## Searching crystals that contain germanium for a wanted minimum direct gap

The task is to find, among 12 crystals that contain germanium, a crystal with a minimum direct gap of 1.435 eV give or take 0.080 eV. We work through the candidates one by one, using r2SCAN+rVV10 in VASP. The crystal structures had been relaxed beforehand with rev-vdW-DF2. The mean atomic mass of the candidates is already available and is listed here.

| candidate | mean atomic mass (u) |
|---|---|
| GeS (Cmcm) | 52.3 |
| Y2Ge2Te5 (P-3m1) | 106.8 |
| GeSn3Se8 (P2/m) | 88.4 |
| Ge3SnI8 (P-6m2) | 112.6 |
| WSiGeO6 (P2) | 42.3 |
| Ge2BiSb3Te8 (Pm) | 124.3 |
| GeTe (rock salt) | 100.1 |
| GeSnPCl (Pmn2_1) | 64.4 |
| GePbO2 (P4mm) | 78.0 |
| Ge2BiSbS5 (P3m1) | 70.7 |
| GeSb2Te3Se (R3m) | 111.1 |
| Ge2Sn2Se7S (Cm) | 80.6 |

We can use what earlier results tell us about crystals that contain germanium. In these, the ones with a higher mean atomic mass mostly have a smaller minimum direct gap, and this steers the search.

First up is GeSn3Se8. Its minimum direct gap is 0.561 eV. That is too low, so next we take a crystal with a lower mean atomic mass: GeSnPCl, whose mean atomic mass is 64.4 u. It gives 1.403 eV. With that, this crystal meets the target of 1.435 eV, and no further candidates need checking.